### Target density of Ti7NiSi8 (Cm) and the pressure that yields it

The aim is to find the pressure that brings the density of Ti7NiSi8 (Cm) to 4.60 g/cm³, within 0.02 g/cm³. We answer this with PBE in VASP 6.6.1. The available settings are limited to 0, 4, 8, 12 and 16 GPa.

We start at 4 GPa and obtain 4.48 g/cm³. We know that pressure raises the density. As the present value is too low, the search continues with 8 GPa and obtains 4.59 g/cm³. This satisfies the tolerance, and the search concludes.